This section searches for the strain along [010] under uniaxial stress at which RbAu3S2 (C2/m) has a volume per atom of 29.603 Å³, within 0.030 Å³. The runs use PBE in VASP 6.6.1. At present, the runs are limited to -2.25, -1.5, -0.75 and 0 %.

The search opens with a run at 0 %, which gives 29.777 Å³. The value so far is too high. Since stretching a crystal usually gives it more volume, the next run uses −1.5 %, which gives 29.431 Å³. A linear estimate from the previous two runs gives about −0.75 %. Next comes −0.75 %, the nearest available setting, with 29.614 Å³. This is within the tolerance, so the search ends here.